Using PBEsol in Quantum ESPRESSO, I search for the biaxial strain in the (0001) plane at which the volume per atom of CaCO3 (R-3c) equals 12.15 Å³, within 0.01 Å³. The settings at which I am able to carry out runs are -0.8, 0, +0.8 and +1.6 %.

I start with a run at +1.6 % and obtain 12.27 Å³. My result is too high at this point. Since stretching a crystal usually gives it more volume, the next setting should be 0 %. It gives 12.16 Å³. This result lies within the tolerance of the target value, so no further run is needed.